Matching a target mean nearest-neighbour distance within crystals that contain hafnium

Question: which of the 13 crystals that contain hafnium reaches a mean nearest-neighbour distance of 2.386 Å, within 0.030 Å? It is answered by calculating one candidate at a time with r2SCAN in the unnamed code.

The mean atomic mass of each candidate is already known:

```
candidate     structure  mean atomic mass (u)
KLaHf2O6         P4/mmm                 63.10
Hf5Al2C3           R-3m                 98.24
ZrHfNb2O8          C222                 48.63
HfTi2WO8             Cm                 48.84
ZrHfW2Si4            Pm                 93.72
Mg4HfSnO8          C2/m                 37.32
Hf2NbVO8            I-4                 52.40
ZrHfGe2O8          C2/m                 45.25
HfSnS4              I-4                 70.91
HfSi2            P6_422                 78.22
HfGe2N4           I-42d                 54.25
HfTiGe2O6          I4mm                 46.76
Zr2HfNbW4Si8         Pm                 88.37
```

For crystals that contain hafnium, earlier results suggest that a higher mean atomic mass mostly comes with a larger mean nearest-neighbour distance. The candidates are picked with this in mind.

The first candidate is HfGe2N4, with a mean nearest-neighbour distance of 1.882 Å. Below the target: a higher mean atomic mass is needed, and Zr2HfNbW4Si8, at 88.37 u, gives 2.551 Å. From the last two results, a linear estimate points to a mean atomic mass of about 79.95 u. Of the remaining crystals, HfSi2, at 78.22 u, is nearest. It gives 2.666 Å. The rule of thumb fails for HfSi2, whose result moved away from the target. Since mean atomic mass does not settle it alone, the search goes on. Since the value is too high, the search moves to a lower mean atomic mass. The choice is KLaHf2O6 (63.10 u), which gives 2.210 Å. Next comes HfSnS4, whose mean atomic mass of 70.91 u is nearest to 68.94 u, where a straight line through the last two results reaches the target. It gives 2.399 Å. Here the crystal meets the target of 2.386 Å, and no further candidates need checking.